Which of 8 crystals of space group P6_3/mmc that contain oxygen has a minimum direct gap of 2.962 eV, within 0.050 eV? We calculate the minimum direct gap for one candidate at a time, with AM05 in SIESTA 5.4.2. All structures are first relaxed with PBEsol. Only then do we compute the values. Each candidate comes with a known mean atomic mass, listed below.

```
candidate  mean atomic mass (u)
YAlO3                        33
K3Mo2ClO7                    35
SiO2                         20
ScGaO3                       33
K3Mo2IO7                     42
YAuO2                        79
AlAuO2                       64
K3Mo2BrO7                    39
```

Earlier data on crystals of space group P6_3/mmc that contain oxygen show a trend. Those with a higher mean atomic mass mostly have a smaller minimum direct gap. We let this trend guide the search.

We start with K3Mo2ClO7. The result is 3.156 eV. We need a lower value, so we move to a higher mean atomic mass. K3Mo2BrO7 has 39 u and gives 2.963 eV. So this crystal is the one we want. The search ends.